There are 11 candidates, all crystals of space group Pm. The goal is a band gap of 2.2 eV, with a tolerance of 0.1 eV. Calculations use PBE in GPAW, one crystal at a time. The structures were relaxed beforehand with PBEsol. The mean atomic mass of all candidates is already at hand:

```
candidate     mean atomic mass (u)
HfSiGeN4                        48
TaNbSe3                        102
Zn3CdSn2O8                      48
AlCd2Pd                         90
Hf3Ge3N8                        62
AlCd2Cu                         79
Hg4Te2SeS                      146
Cd4TeSeS2                       90
AlGa2InP4                       51
Zn2CdSnO4                       53
AlGaIn3As2P3                    68
```

Earlier results cover crystals of space group Pm. In these, the band gap is mostly smaller where the mean atomic mass is higher. The search uses this as a guide.

First up: Hg4Te2SeS, with a calculated band gap of 0.0 eV. This undershoots. The search turns to Zn2CdSnO4, whose mean atomic mass is lower at 53 u. The result is 0.4 eV. Too low. HfSiGeN4, with a lower mean atomic mass of 48 u, comes next. It yields 2.2 eV. This crystal meets the target of 2.2 eV. The search stops.